Calculations with PBE+D4 in VASP 6.6.1 are used to find the pressure at which the lattice parameter a of Si3N4 (Fd-3m) equals 7.701 Å to within 0.006 Å. Within this work, runs are possible at 0, 4, 8 and 16 GPa and at no other settings.

Starting at 0 GPa, the calculation gives 7.736 Å.

It is known that pressure usually shortens the lattice parameters. With the present value too high, the next run therefore uses 4 GPa, which yields 7.703 Å. This is within the tolerance, so the search ends here.